Using GPAW with PBEsol, the density is calculated for candidates from 15 crystals that contain zirconium, one at a time, until one reaches 7.2 g/cm³ within 0.1 g/cm³.

The candidates, with their previously known mean atomic masses, are these:

| candidate | mean atomic mass (u) |
|---|---|
| Cs2ZrF6 (P-3m1) | 52 |
| ZrHfSi2S2 (Imma) | 65 |
| SrCaZr2O6 (Imm2) | 41 |
| ScZrHf3AlN2 (P3m1) | 91 |
| Zr2TiN3 (Immm) | 45 |
| Zr2SnPbO6 (P4/mmm) | 60 |
| ZrNbP (Pnma) | 72 |
| ZrCoP (half-Heusler) | 60 |
| ZrHfCo4Si4 (C2/m) | 62 |
| ZrTi2TaSi4 (Cmmm) | 60 |
| Zr3Te2Se (Cmcm) | 101 |
| ZrFe6Si6 (P6/mmm) | 46 |
| ZrTi2NbSi4 (Pmmm) | 49 |
| ZrHf2TiO8 (P-4m2) | 52 |
| Zr5Ge3PbC3 (P3m1) | 76 |

The choice is guided by earlier results for crystals that contain zirconium, in which a higher mean atomic mass usually accompanies a higher density. A first calculation, for ZrCoP, returns 6.7 g/cm³. The value falls short of the target, so the next candidate should have a higher mean atomic mass. ZrHfSi2S2, at 65 u, gives 6.6 g/cm³. The rule of thumb fails for ZrHfSi2S2, whose result lies further from the target, so the mean atomic mass cannot be all that matters. The search continues from here. Since the result is below the target, ZrNbP is chosen next for its higher mean atomic mass of 72 u. Its result is 7.2 g/cm³. This crystal is therefore the one being looked for.